Among 14 films with (0001) faces, one with a work function of 3.27 eV, within 0.05 eV, was sought. Candidates were calculated one after another with PBEsol in Quantum ESPRESSO. Values of mean nearest-neighbour distance for all candidates were available from earlier calculations and are tabulated below.

```
candidate       crystal structure                     film  mean nearest-neighbour distance (Å)
Ti3Ta2(0001)                    –  12 Å, Ta at the surface                               2.8482
Al2Ni9Ge(0001)              P-3m1                   18.3 Å                               2.4635
Fe2Ni(0001)             CdI2 type                    9.7 Å                               2.3574
La(0001)                 P6_3/mmc                   14.7 Å                               3.5460
LiFe6Ge4(0001)               R-3m                    6.4 Å                               2.4642
ScZn3(0001)              P6_3/mmc                    4.3 Å                               2.6559
Mg(0001)                      hcp                   10.3 Å                               3.1788
TiNiO3(0001)                  R-3                   18.1 Å                               1.8903
Rh2O3(0001)                  R-3c                    4.6 Å                               1.9172
Ti(0001)                      hcp                   13.8 Å                               2.7474
Nb2WMo2(0001)                R-3m                   13.8 Å                               2.6594
Te(0001)                   P3_121                   10.0 Å                               2.8138
PtRh2Si2(0001)                  –  10 Å, Pt at the surface                               2.3801
InCu3O2(0001)                R-3m                    9.8 Å                               1.9168
```

Earlier results for films with (0001) faces showed that those with a larger mean nearest-neighbour distance mostly had a smaller work function. This trend guided the choice of candidates. First, ScZn3(0001) was calculated. Its work function came out as 4.36 eV. The result lay above the target. The next candidate, Mg(0001), had a larger mean nearest-neighbour distance (3.1788 Å) and gave 3.80 eV. Since the value exceeded the target, La(0001) was chosen for its larger mean nearest-neighbour distance of 3.5460 Å. Its result was 3.27 eV. With this result inside the tolerance, the crystal was identified and no further candidates were examined. The search used three runs.